Among 9 crystals of three elements, the one with a maximum zone-centre phonon frequency without LO shift of 541.24 cm⁻¹, within 20.00 cm⁻¹, was sought by calculating one candidate after another with PBEsol in ABINIT 10.8.3. Known from earlier work, the bulk modulus of each candidate appears in the table below.

```
candidate,structure,bulk modulus (GPa)
HfNiSi,half-Heusler,166
LiTlGe,half-Heusler,41
ScInN2,P4/mmm,194
CuInS2,P-4m2,75
In2BP3,I-4m2,86
TaNbW2,F-43m,257
Hf2TiC3,P-3m1,255
KSnF3,cubic perovskite,44
NbAlO4,P2/c,210
```

Among crystals of three elements, a higher bulk modulus has mostly gone along with a higher maximum zone-centre phonon frequency without LO shift in earlier results, which served as a guide in this search.

The search begins with NbAlO4, which gives a maximum zone-centre phonon frequency without LO shift of 831.49 cm⁻¹. Being too high, the result leads to In2BP3, a candidate with a lower bulk modulus of 86 GPa. Its calculation gives 603.30 cm⁻¹. The two most recent results, joined by a straight line, point to a bulk modulus near 52 GPa, and KSnF3, with 44 GPa the closest of those left, gives 129.11 cm⁻¹. Drawing a straight line through the last two points gives a bulk modulus of roughly 81 GPa for the target, and the nearest remaining candidate, CuInS2 (75 GPa), yields 303.83 cm⁻¹. Taken together, the results so far and the rule guiding the search place the sought crystal at a bulk modulus between 75 GPa and 86 GPa. None of the untried candidates falls in that interval, so the search ends here without a match. The nearest result was that of In2BP3, at 603.30 cm⁻¹.